Adjusting share of Ta replaced by Lu to reach a set lattice parameter b for Ta2O5 (Pmmn)

The aim is to find the share of Ta replaced by Lu at which the lattice parameter b of Ta2O5 (Pmmn) comes to 13.3166 Å, within 0.0030 Å, using PET-OMat-S calculations in UPET 0.3.1. The accessible settings are limited to 0, 6.25, 12.5 and 25 %, and no intermediate values can be run.

A first run at 25 % yields 13.3259 Å. With the first run at the end of the available range and its result too high, all remaining candidates lie on one side. 12.5 % is tried next and gives 13.3176 Å. Here the result falls within the tolerance, which concludes the search.